## Choice of thickness of a film with (10-10) faces for a target electron affinity of LiBr (wurtzite)

The aim is to find the thickness of a film with (10-10) faces at which the electron affinity of LiBr (wurtzite) reaches 2.145 eV, within 0.020 eV. Calculations with PBEsol in VASP are used. Results can be obtained for 3.6, 7.2, 10.7 and 14.3 Å, but not for intermediate or other settings.

A first run at 10.7 Å gives 2.189 eV. The result exceeds the target, but one run cannot show the direction. A second run, at 7.2 Å, yields 2.136 eV. The result meets the target of 2.145 eV within tolerance, so the search stops here, after two runs.